I looked for a minimum direct gap of 1.077 eV, within 0.090 eV, among 14 crystals of space group R3m. Each candidate was calculated in turn, using r2SCAN in VASP. Earlier calculations give the formation energy for each candidate:

| candidate | formation energy (eV/atom) |
|---|---|
| Mg5Se2S3 | -1.5738 |
| In4CdP4S | -0.4480 |
| Mg5Te3Se2 | -1.1958 |
| VCu3SeS3 | -0.6952 |
| Au3AsS3 | 0.2638 |
| BaPH | -0.9132 |
| KNbSe3 | -0.9693 |
| Si3Ge | 0.0094 |
| Mg4CdTe5 | -0.9577 |
| Zn5Se2S3 | -0.9155 |
| NaNO3 | -0.9830 |
| GeSnSeS | -0.2801 |
| Al5Sb3As2 | -0.3636 |
| MgZnSe2 | -1.1407 |

I chose by formation energy. In earlier results for crystals of space group R3m, crystals with a higher formation energy mostly have a smaller minimum direct gap. I started with NaNO3, which gave 3.095 eV. The value was too high, so the next candidate needed a higher formation energy. Au3AsS3 has 0.2638 eV/atom. Its result was 1.067 eV. This one fits, so I stopped here.